At which biaxial strain in the (001) plane does the volume per atom of KVCuN2 (P-4m2) come to 14.87 Å³, within 0.02 Å³? Calculations with SevenNet-0 in SevenNet are used to answer this. Calculations are available only at the following settings: -1.5, -1, -0.5 and 0 %.

At -1 %, the first run yields 14.99 Å³.

As the result to date is too high, and because stretching a crystal usually gives it more volume, the search moves to -1.5 %. This gives 14.86 Å³.

The result agrees with the target of 14.87 Å³ within the tolerance, so the search stops here.

Between the runs, interpolation puts exactly 14.87 Å³ at about -1.462 %.